## Matching a required bulk modulus within crystals that contain platinum

The aim is to find which of 13 crystals that contain platinum has a bulk modulus of 232.8 GPa, to within 5.0 GPa. The bulk modulus is calculated for one candidate at a time with PBEsol in VASP.

Each candidate's formation energy is already known from earlier work and is given in the table below.

```
candidate,structure,formation energy (eV/atom)
Cr2Pd3Pt3,Fmmm,-0.16
Ti4Pt4SnPb3,P-43m,-0.60
AlCuPt,Imm2,-0.61
CuPt,P4/mmm,-0.12
LaPt2,cubic Laves,-1.08
PtSi,wurtzite,-0.36
Co2PtSi3,P4/mmm,-0.42
KPtF3,cubic perovskite,-1.55
CuAgPt2,P4/mmm,0.02
TiAlCuPt,F-43m,-0.73
CoPt,P4/mmm,-0.08
Al4CoPtRu2,P4/mmm,-0.76
LuPtSi,Pnma,-1.23
```

Among crystals that contain platinum, a higher formation energy has mostly gone with a higher bulk modulus in earlier results. The search uses this to pick the next candidate.

Starting with Co2PtSi3, the result is 221.9 GPa. Since this lies below the target, the next candidate is Cr2Pd3Pt3, with a higher formation energy of −0.16 eV/atom. It gives 231.4 GPa. That matches the target of 232.8 GPa, and the search stops after two runs.